### Matching a wanted maximum atomic spin moment within films that contain rhodium

I looked for a crystal among 12 films that contain rhodium whose maximum atomic spin moment is 1.87 μB to within 0.10 μB, computing one at a time with PBE in VASP 6.6.1.

The density of states near the Fermi level of every candidate is already known from previous calculations:

```
candidate	crystal structure	film	DOS within 0.2 eV of the Fermi level (states/eV per atom)
NiRhIr(0001)	–	13 Å, Rh at the surface	1.452
CoRh2(001)	–	12 Å, Co at the surface	1.448
Fe2CoRh(001)	Cmcm	6.2 Å	0.730
Co2Rh3Ir(100)	–	13 Å, Co at the surface	1.378
CoRhAs(010)	Pnma	5.7 Å	1.027
Co2RhRu(110)	P4/mmm	7.4 Å	1.700
AlFeRh2(110)	–	8 Å, Fe at the surface	0.670
PdPtRh(0001)	–	14 Å, Pt at the surface	2.023
FeRh(110)	–	11 Å, Fe at the surface	0.889
Co4NiRh2(100)	Imm2	6.5 Å	1.301
FeRh2Sb(100)	I4/mmm	8.1 Å	0.828
CoRh(11-20)	WC type	4.0 Å	1.375
```

For films that contain rhodium, previous calculations show density of states near the Fermi level and maximum atomic spin moment mostly moving in opposite directions: a higher density of states near the Fermi level, a smaller maximum atomic spin moment. The choice follows from that. Starting with FeRh2Sb(100): 3.08 μB. Since the value is too high, the next candidate is Co4NiRh2(100), whose density of states near the Fermi level is higher (1.301 states/eV per atom). Result: 1.93 μB. So this one matches 1.87 μB, and the search ends here.